At what share of Zr replaced by Hf does the mean nearest-neighbour distance of ZrAl3 (I4/mmm) come to 2.8232 Å (within 0.0003 Å)? To find out, we ran SevenNet-0 calculations in SevenNet. The available settings are 0, 25, 50, 75 and 100 %, and no others can be run.

At 50 %, the first calculation gives 2.8286 Å. That is too high, and from one run we cannot tell which way to go, so the second run is at 100 %. It gives 2.8233 Å. That lands within the tolerance, so we are done after two runs.